The aim here is to find the strain along [010] under uniaxial stress at which InNi2Bi (Pmn2_1) has a density of 10.258 g/cm³, to within 0.004 g/cm³. The runs were done with PET-OMat-S in UPET. Calculations are available only at the following settings: 0, +1.2, +2.4 and +3.6 %.

Starting from +3.6 %, the first result is 10.228 g/cm³. The value so far is too low. Since stretching a crystal usually lowers its density, the next setting to try is +2.4 %, which gives 10.256 g/cm³. This is within the tolerance of the target, so the search stops here after two runs.